Search among crystals that contain platinum for a wanted bulk modulus

The task was to find which of 12 crystals that contain platinum had a bulk modulus of 144 GPa, within 8 GPa. The bulk modulus was calculated with r2SCAN in GPAW for one candidate at a time. For each candidate, the formation energy was available from previous calculations. These values are listed here.

<table>
<tr><th>candidate</th><th>formation energy (eV/atom)</th></tr>
<tr><td>Al2Pt (antifluorite)</td><td>-0.948</td></tr>
<tr><td>K2PtCl6 (Fm-3m)</td><td>-1.456</td></tr>
<tr><td>LiCdPtSn (F-43m)</td><td>-0.493</td></tr>
<tr><td>YPtBi (half-Heusler)</td><td>-1.186</td></tr>
<tr><td>AuPt (WC type)</td><td>0.048</td></tr>
<tr><td>AlPt (P2_13)</td><td>-1.095</td></tr>
<tr><td>AuPt (CsCl type)</td><td>0.124</td></tr>
<tr><td>Nb3Pt (Pm-3n)</td><td>-0.449</td></tr>
<tr><td>Rb2PtCl6 (Fm-3m)</td><td>-1.489</td></tr>
<tr><td>AuPt (R-3m)</td><td>0.028</td></tr>
<tr><td>PtS (rock salt)</td><td>-0.069</td></tr>
<tr><td>Hf3Pt (Pm-3n)</td><td>-0.547</td></tr>
</table>

Previous results for crystals that contain platinum pointed to a higher bulk modulus in those with a higher formation energy, and this served as the guide for the search. The first candidate was YPtBi, whose bulk modulus came out at 97 GPa. Since the value was too low, the next candidate had a higher formation energy. This was Al2Pt, with a formation energy of -0.948 eV/atom, and it gave 140 GPa. This was the crystal in question, found after two runs.